**Finding the share of As replaced by Si that gives Mo2As3P (Cm) a chosen distance to the site's neighbours**

The question here is at which share of As replaced by Si the distance to the site's neighbours of Mo2As3P (Cm) reaches 2.7161 Å, within 0.0003 Å. I answered it with PBEsol calculations in VASP. The calculations can only be done at 0, 5.56, 11.11 and 16.67 %.

The first calculation is at 0 %. The result is 2.7468 Å.

A value above the target at the end of the range leaves only one direction open. The run with 11.11 % comes next and gives 2.7163 Å.

This value is close enough to 2.7161 Å. No further runs are needed.